This section follows a search through 10 crystals that contain lithium for an effective hole mass of 0.431 mₑ, with a tolerance of 0.050 mₑ, where each candidate was calculated in turn with r2SCAN in VASP. The geometries were taken from an earlier relaxation with PBEsol. Known from earlier work, the band gap of each candidate appears in the table below.

| candidate | band gap (eV) |
|---|---|
| Li3Al2GaO6 (C2/m) | 6.0 |
| Li4YNbN4 (P2/m) | 1.2 |
| Li5AgSO2 (P4/mmm) | 2.8 |
| Sr3LiAsO6 (R-3c) | 3.6 |
| LiV2BiO7 (C2) | 2.6 |
| Li5BiO (F-43m) | 0.7 |
| Li5PO (F-43m) | 1.3 |
| LiTl2BiCl6 (P4/mmm) | 1.9 |
| Li5AsO (F-43m) | 1.0 |
| Li5SbO (F-43m) | 1.4 |

Earlier results for crystals that contain lithium show that those with a larger band gap mostly have a larger effective hole mass, and this guided the choice of candidates.

The first candidate is Li5BiO, whose effective hole mass comes out as 0.203 mₑ.

As the result falls short of the target, Li5PO, with a larger band gap of 1.3 eV, is calculated next and gives 0.443 mₑ.

With a result of 0.443 mₑ, Li5PO meets the target of 0.431 mₑ, and the search ends after two runs.